### Locating the pressure that yields the required lattice parameter b in Ge6Te2Se3S (C2/m)

The aim is to find the pressure at which the lattice parameter b of Ge6Te2Se3S (C2/m) reaches 3.9759 Å, to within 0.0040 Å. This is determined from calculations with r2SCAN in VASP. Calculations are available only at 0, 1.5, 3 and 4.5 GPa.

A first run at 0 GPa yields 4.0341 Å. At this stage the result is too high. It is known that pressure usually shortens the lattice parameters, so the search moved to 1.5 GPa, which gave 4.0058 Å. The last two runs, joined by a straight line, reach the target at approximately 3.1 GPa. The next run is therefore at 3 GPa, which gives 3.9781 Å. That is close enough to the target of 3.9759 Å, and the search stops after three runs.

For reference, the runs are summarised here in the sequence in which they were made.

```
pressure (GPa),b (Å)
0,4.0341
1.5,4.0058
3,3.9781
```